# Matching a band gap within crystals that contain aluminium

This search goes through 13 crystals that contain aluminium until one reaches a band gap of 1.850 eV within 0.100 eV. Calculations use LDA in GPAW 26.7.0, one candidate at a time. The crystal structures were relaxed beforehand with PBEsol.

For all candidates, the mean atomic mass is known in advance:

```
candidate           mean atomic mass (u)
AlCuTe2 (P3m1)                     86.43
ScAlGa3InN6 (Cm)                   40.00
RbAlO2 (Fd-3m)                     36.11
Li2AlGaO4 (Pmn2_1)                 21.82
Al6Re (Cmcm)                       49.73
Al6TeO12 (R-3)                     25.34
Y2AlGa2N5 (Cm)                     41.43
YAl (CsCl type)                    57.94
Al2Ga3InN6 (P3m1)                  38.50
BaAlCuH6 (F-43m)                   25.99
Al2Ga5InN8 (I-4m2)                 39.34
Al3Ga2InSb6 (Pm)                   88.81
Al5GaP6 (P31m)                     32.54
```

Among crystals that contain aluminium, a higher mean atomic mass has mostly gone with a smaller band gap in earlier results. The search uses this to pick candidates.

The first candidate is Al6Re, with a band gap of 0.000 eV. The value falls short. Al6TeO12, with a lower mean atomic mass of 25.34 u, is tried next and gives 3.365 eV. A linear estimate from the last two results points to a mean atomic mass near 36.32 u. The closest remaining candidate is RbAlO2, at 36.11 u, with a result of 3.245 eV. Above the target, so the search turns to a higher mean atomic mass. Y2AlGa2N5, at 41.43 u, yields 1.738 eV. Joining the last two results by a straight line gives a mean atomic mass of about 41.03 u. ScAlGa3InN6, with 40.00 u, is nearest among those left and yields 1.755 eV. It is the crystal that was looked for, found after five runs.